At which pressure the Young's modulus of CdS (zinc blende) comes to 41.07 GPa, within 0.80 GPa, is settled here by calculations with PBEsol in Quantum ESPRESSO 7.5. Within this work, runs are possible at 0, 2, 4 and 8 GPa and at no other settings.

First, 2 GPa is tried, giving 45.04 GPa. This is too high, and a single run does not show which way to go, so a second run is made at 8 GPa. It gives 31.32 GPa.

Drawing a straight line through the last two results puts the target at about 3.7 GPa, so the next run is at 4 GPa, the nearest setting available. It gives 41.05 GPa. With this value inside the tolerance, the search is complete after three runs.

The table below lists all runs described above, in the order in which they were carried out.

| pressure (GPa) | Young's modulus (GPa) |
|---|---|
| 2 | 45.04 |
| 8 | 31.32 |
| 4 | 41.05 |